# Finding the biaxial strain in the (001) plane that gives Sc2GeTe3Se (Imm2) a target mean nearest-neighbour distance

We want to find the biaxial strain in the (001) plane at which Sc2GeTe3Se (Imm2) has a mean nearest-neighbour distance of 2.737 Å, give or take 0.002 Å. The runs use PBE in VASP 6.6.1. Only the following settings are available for runs: -3.6, -2.4, -1.2 and 0 %.

We start at 0 % and get 2.783 Å.
The result so far is too high. Since stretching a crystal usually moves its atoms apart, the next run moves to −2.4 %, which gives 2.757 Å.
A straight line through the last two runs reaches the target at about −4.2 %. The nearest available setting is −3.6 %, which gives 2.737 Å.
That is close enough to 2.737 Å, and the search ends after three runs.

Every run so far appears in the table below, in the order in which it was made.

\begin{tabular}{lr}
\hline
strain (\%) & mean nearest-neighbour distance (Å) \\
\hline
0 & 2.783 \\
-2.4 & 2.757 \\
-3.6 & 2.737 \\
\hline
\end{tabular}